The biaxial strain in the (0001) plane is sought at which the volume per atom of Li16TaNbP8O (R3) comes to 16.17 Å³, within 0.02 Å³. The volume per atom is calculated with PET-OMat-S in UPET 0.3.1. Given: calculations can be carried out at 0, +0.5, +1 and +1.5 % and at no intermediate or further setting.

Run 1 (0 %): 16.07 Å³. Result so far: too low. Known relation: stretching a crystal usually gives it more volume. Next setting accordingly: +1 %. Value: 16.29 Å³. The linear estimate is about +0.45 %, and the nearest setting available is +0.5 %. It gives 16.18 Å³. This is close enough to the target, and the search ends here after three runs.